Which biaxial strain in the (0001) plane puts the density of Na3I2Cl (P-3m1) at 3.31 g/cm³, within 0.01 g/cm³? Calculations with SevenNet-0 in SevenNet settle it. Runs are only available at -1.5, 0, +1.5 and +3 %.

The first run, at 0 %, gives 3.25 g/cm³.
Since stretching a crystal usually lowers its density and the value so far is too low, -1.5 % is the next setting to try. It gives 3.31 g/cm³.
This is within the tolerance, and the search is done.